## Screening of crystals that contain oxygen for transverse speed of sound

This memo describes a search among 15 crystals that contain oxygen for one with a transverse speed of sound of 4.21 km/s, within 0.10 km/s. Candidates are calculated one by one with PBE in the unnamed code. The mean atomic mass of each candidate is already known and is listed below.

\begin{tabular}{lr}
\hline
candidate & mean atomic mass (u) \\
\hline
La4Zr3HfO14 (R-3m) & 55.99 \\
BaSrHf2O6 (Fm-3m) & 67.79 \\
Mg4ZnO5 (R-3m) & 24.26 \\
ZrTeO (P2\_13) & 78.27 \\
AgNbO3 (Fd-3m) & 49.75 \\
ScAl2GaO6 (R3) & 26.46 \\
LuYAl2O6 (P-3m1) & 41.38 \\
TiGeO4 (Cmmm) & 30.75 \\
ZrHf3O8 (P1) & 62.89 \\
TiSn3O8 (C222) & 44.33 \\
Ag2ReTcO8 (I-4) & 52.25 \\
ScAlBi2O6 (R3) & 58.59 \\
YGa3O6 (R3) & 39.41 \\
Mg3CuO4 (P2/m) & 25.06 \\
ScAlO3 (R3c) & 23.99 \\
\hline
\end{tabular}

Earlier results for crystals that contain oxygen show that those with a higher mean atomic mass mostly have a lower transverse speed of sound. This guides the choice of the next candidate.

Starting with LuYAl2O6, the calculation yields a transverse speed of sound of 3.86 km/s.

With the result too low, a candidate with a lower mean atomic mass is selected, namely YGa3O6 at 39.41 u. It yields 3.26 km/s.

The calculation for YGa3O6 runs against the rule of thumb, moving the result away from the target. Other influences besides the mean atomic mass must be present. The search continues. Since the result falls short of the target, the next candidate should have a lower mean atomic mass. This is Mg3CuO4 (25.06 u), which gives 4.23 km/s.

This is the crystal that was sought, and the search ends.